Finding the biaxial strain in the (10-10) plane that sets the minimum direct gap of Na3AsP2H18 (P-3m1)

Which biaxial strain in the (10-10) plane gives Na3AsP2H18 (P-3m1) a minimum direct gap of 1.555 eV, within 0.003 eV? Runs with HSE06 in VASP 6.6.1 are used to find it. The input structures had been relaxed with PBE. Runs are available only at -1.5, -0.75, 0, +0.75 and +1.5 %.

The first setting is 0 %. It gives 1.548 eV. The value is below the target. The direction is not yet known. A second run at −0.75 % gives 1.555 eV. This is within the tolerance of the target, so the search stops.